The question here concerns Mg3ZnO4 (P4/mmm): for what pressure is its band gap equal to 3.490 eV, within 0.020 eV? I address it with r2SCAN, as implemented in Quantum ESPRESSO 7.5. The crystal structures used here had previously been relaxed with PBEsol. The available data are limited to the settings 0, 2.5, 5 and 10 GPa.

A first calculation at 0 GPa yields 3.396 eV. I began at one end of the range of settings, and the result there was too low. All remaining candidates lie on the opposite side, so the second run uses 2.5 GPa. It gives 3.481 eV. This meets the target of 3.490 eV within the tolerance, which concludes the search.